Among 8 crystals of 5 elements, one with an effective hole mass of 0.599 mₑ (tolerance 0.020 mₑ) is sought. Each candidate is calculated separately, r2SCAN+SOC in the unnamed code. Earlier calculations give the band gap of each candidate:

| candidate | structure | band gap (eV) |
|---|---|---|
| WPb3BrClO5 | Cmcm | 2.540 |
| BeCu2SiSeS3 | Cm | 1.586 |
| Zn3In3As2PTe3 | Cm | 0.535 |
| MgZnSi2Sb2As2 | C2 | 0.642 |
| MgCuAgSiSe4 | I-4 | 1.103 |
| Cd2SiGeAs2P2 | C2 | 1.160 |
| CaCu2SiSeS3 | Cm | 1.830 |
| ZnCu2SiSeS3 | Cm | 1.435 |

For crystals of 5 elements, earlier results link band gap and effective hole mass: where the band gap is larger, the effective hole mass is mostly larger as well. This sets the order of the search. Starting with MgCuAgSiSe4: 0.401 mₑ. The result is too low. Moving to a larger band gap, BeCu2SiSeS3 at 1.586 eV gives 0.595 mₑ. This crystal meets the target within the tolerance. The search stops here.